For NaO (P-62m), the biaxial strain in the (11-20) plane is varied until the mean nearest-neighbour distance reaches 1.957 Å within 0.001 Å, with each run calculated by PBE in VASP 6.6.1. The choice is limited to -2.4, -1.6, -0.8 and 0 %, because runs were possible only at these settings.

The search begins at 0 %, and the result there is 1.964 Å. Up to this point the value was too high. It is known that stretching a crystal usually moves its atoms apart, so the search moved to -0.8 % and obtained 1.960 Å.

A linear estimate based on the last two runs points to about -1.40 %. We therefore run at -1.6 %, the closest available setting, and obtain 1.957 Å. The target is reached at -1.6 %, where the value is 1.957 Å. The search took three runs.

The complete set of runs, in the order in which they were made, is shown in the table below.

```
strain (%)  mean nearest-neighbour distance (Å)
0                                         1.964
-0.8                                      1.960
-1.6                                      1.957
```